A linear thermal expansion coefficient at 300 K of 8.67 ×10⁻⁶/K, within 0.20 ×10⁻⁶/K, is to be found among 9 crystals of space group R-3m. Calculations with PET-OMAD-S in UPET 0.3.1 are carried out for one candidate at a time.

For each candidate, the bulk modulus has already been calculated. The values are given below.

```
candidate  bulk modulus (GPa)
ZrTiN2                    242
LuY2B6                    166
Ba2CuIO2                   41
Ba2CuBrO2                  43
Ta2NbB6                   264
Ba2CuClO2                  44
KYO2                       84
TiAl2B6                   219
LuOF                      133
```

In earlier results for crystals of space group R-3m, the linear thermal expansion coefficient at 300 K mostly falls as the bulk modulus rises, a higher bulk modulus going with a smaller linear thermal expansion coefficient at 300 K. This trend guides the selection.

The first candidate is Ba2CuBrO2, for which a linear thermal expansion coefficient at 300 K of 12.58 ×10⁻⁶/K is obtained. The value is too high. The next candidate is therefore LuY2B6, whose bulk modulus is higher, at 166 GPa, and for which 11.08 ×10⁻⁶/K is obtained. A crystal with a higher bulk modulus is needed because the last value is too high. The choice falls on ZrTiN2 (bulk modulus 242 GPa), which gives 7.69 ×10⁻⁶/K. A straight line through the last two points meets the target at a bulk modulus of about 220 GPa. The candidate nearest to this among those left is TiAl2B6 (219 GPa), which gives 8.68 ×10⁻⁶/K. This crystal is therefore the one that was sought, and the search ends.